## Matching a wanted formation energy within crystals of 5 elements

We have 9 crystals of 5 elements and want one whose formation energy is -0.42 eV/atom, give or take 0.10 eV/atom. The formation energy is calculated with r2SCAN in the unnamed plane-wave code, one candidate at a time. Here is the volume per atom of every candidate, as found in earlier calculations.

| candidate | structure | volume per atom (Å³) |
|---|---|---|
| Cs2LiGaH4F2 | C2/m | 16.4 |
| BaSrTiPbO6 | Pmm2 | 14.1 |
| Li2ZnSiSe2S2 | C2 | 20.7 |
| AlGa2InPN3 | Pm | 14.2 |
| CdAg2GeSe2S2 | Fmm2 | 24.7 |
| YScSiGeO7 | P1 | 12.6 |
| Zr2HfSnS2O6 | Fmm2 | 14.8 |
| ZnAu2SnSe3S | Cm | 25.1 |
| Zr2WMoSi4Ge4 | Pmc2_1 | 15.7 |

In earlier results for crystals of 5 elements, those with a larger volume per atom have tended to show a higher formation energy, and we use that to choose the next candidate.

First up is Cs2LiGaH4F2, with a formation energy of -1.22 eV/atom.

The value is too low, so we went for Li2ZnSiSe2S2, which has a larger volume per atom of 20.7 Å³. It gives -1.07 eV/atom.

Since we fell short, the next candidate is CdAg2GeSe2S2, whose volume per atom is larger at 24.7 Å³. It comes out at -0.41 eV/atom.

This crystal meets the target of -0.42 eV/atom, which completes the search.